# Pressure and the lattice parameter c of In3Cu3Ag4 (Amm2)

Goal: find the pressure at which the lattice parameter c of In3Cu3Ag4 (Amm2) reaches 24.74 Å, within 0.10 Å. Calculations with PET-OMat-S in UPET 0.3.1 are used to answer this. We can run at 0, 5, 10 and 20 GPa, with nothing in between.

At 0 GPa, the first calculation returns 25.68 Å. With the value too high and the fact that pressure usually shortens the lattice parameters, 5 GPa is the next setting to run. It yields 24.70 Å. Close enough to 24.74 Å. Done after two runs. Exactly 24.74 Å would correspond to about 4.80 GPa, interpolated between runs.